This search determines the biaxial strain in the (001) plane that brings the volume per atom of TiAl2 (Cmmm) to 15.3 Å³ (tolerance 0.1 Å³). Each run is a PBEsol calculation in VASP. Runs are available only at -3.6, -2.4, -1.2 and 0 %.

At 0 %, the starting point, the result is 15.6 Å³. The current value is too high, and stretching a crystal usually gives it more volume. This points to -2.4 % as the next setting. It gives 15.1 Å³. A linear estimate from the last two runs puts the target near -1.4 %. The closest setting available is -1.2 %, and it yields 15.3 Å³. This is within the tolerance, and the search ends.